Which strain along [001] under uniaxial stress brings the volume per atom of SrCo2P2 (I4/mmm) to 15.994 Å³ within 0.007 Å³? PBEsol runs in VASP decide it. Only -0.8, 0, +0.8 and +1.6 % are available as settings.

At 0 % the result is 15.904 Å³. The value is too low. Since stretching a crystal usually gives it more volume, the next setting is +0.8 %, which gives 15.954 Å³. A straight line through the last two runs reaches the target near +1.44 %. The nearest available setting is +1.6 %, which gives 15.997 Å³. This lies within tolerance. No further runs are needed.